Among 9 crystals of space group Cm, a crystal with a minimum direct gap of 1.287 eV, within 0.100 eV, is sought. Each minimum direct gap comes from a PBE calculation in Quantum ESPRESSO 7.5, done one candidate after another. The crystal structures had been relaxed with PBEsol before these calculations. Known values of mean atomic mass for all candidates are as follows.

| candidate | mean atomic mass (u) |
|---|---|
| Ge2TeS | 76 |
| GaIn2As2P | 80 |
| Ge2BiSbS5 | 71 |
| ScAl4GaN6 | 26 |
| AlB3PN3 | 17 |
| InAlN2 | 42 |
| AlIn2AsP2 | 66 |
| Sc2GaInO6 | 37 |
| YSc3InN5 | 41 |

Earlier results for crystals of space group Cm show that those with a higher mean atomic mass mostly have a smaller minimum direct gap, and this guides the choice.

Ge2BiSbS5 is the first candidate. Its minimum direct gap is 0.272 eV.

Too low. Next comes InAlN2, whose mean atomic mass is lower at 42 u, and it gives 1.219 eV.

This is within the tolerance of the target, so this crystal is the one sought.